# Tuning the mean nearest-neighbour distance of MgS (wurtzite) by thickness of a film with (10-10) faces

At which thickness of a film with (10-10) faces does the mean nearest-neighbour distance of MgS (wurtzite) reach 2.3850 Å, within 0.0020 Å? Calculations with r2SCAN in VASP answer the question. Calculations are available only at 3.5, 7, 10.5 and 13.9 Å.

The search begins at 3.5 Å, which gives 2.3514 Å. At the first setting, which lies at the edge of the range, the value was too low. The search continues on the only side left, with 7 Å, and the result is 2.3599 Å. The last step went the right way but not far enough, so the next run is at 10.5 Å, further on. It gives 2.3841 Å. The result is within the tolerance, and with that the search is complete after three runs.